### Step by step: choosing the biaxial strain in the (111) plane for a wanted volume per atom in BaTaO3 (cubic perovskite)

We searched for the biaxial strain in the (111) plane at which BaTaO3 (cubic perovskite) had a volume per atom of 13.40 Å³, allowing a deviation of 0.03 Å³. All runs used LDA in VASP. We restricted ourselves to -2, -1, 0, +1 and +2 %, because no calculations could be carried out at any other setting.

As a starting point we chose +2 %. The result was 13.51 Å³. At this point the value was too high. We knew that stretching a crystal usually gives it more volume, so we chose +1 % as the next setting, on the side that this pointed to. It gave 13.38 Å³. That result fell within the tolerance of the target, and we ended the search after two runs.